**Selecting from films with (100) faces by electron affinity**

We look among 10 films with (100) faces for one with an electron affinity of 3.5 eV, within 0.1 eV. The electron affinity is calculated for one candidate at a time, with HSE06@PBE in GPAW. All geometries had been optimized with LDA before this work.

Earlier calculations provide the following values of band gap.

```
candidate       crystal structure    film  band gap (eV)
SnSiO4(100)               P-42_1m   8.9 Å          3.789
TaAlO4(100)                 I-4m2   7.6 Å          5.051
MgZnF4(100)                  Cmmm  12.9 Å          7.078
MgGeN2(100)                Pna2_1  13.7 Å          2.767
GaIn2P3(100)                 Imm2   4.0 Å          2.431
NaAg2SbS4(100)              I-42m   9.1 Å          2.041
PbClF(100)                 P4/nmm  10.0 Å          4.479
B3SbAs2(100)                 Imm2   6.9 Å          1.175
Al3As2P(100)                I-4m2   5.9 Å          0.959
GaTlSe2(100)               I4/mcm   7.8 Å          1.324
```

The choice follows a trend from earlier results for films with (100) faces: where the band gap is larger, the electron affinity is mostly smaller.

For B3SbAs2(100), the first candidate, the electron affinity is 4.3 eV. This is too high, so a crystal with a larger band gap is next: MgGeN2(100), with 2.767 eV. It gives 3.0 eV. A linear estimate from the last two results points to a band gap near 2.155 eV. The closest remaining candidate is NaAg2SbS4(100) (2.041 eV). Its result is 4.0 eV. By a straight line through the last two points, the target lies near a band gap of 2.404 eV. We take GaIn2P3(100), with 2.431 eV, and obtain 3.4 eV. This crystal is the one sought, and the search stops.